For AlAs (zinc blende) I look for the share of Al replaced by Ga at which the density comes to 4.403 g/cm³, within 0.080 g/cm³, using PBEsol calculations in GPAW. Runs are possible at 0, 25, 50, 75 and 100 %, and at no other settings.

To start, I take 0 % and get 3.684 g/cm³.
My first run used a setting at one end of the range, and the value came out too low. That leaves settings on one side only, so I try 50 % next, which gives 4.451 g/cm³.
That is within the tolerance, so I stop here.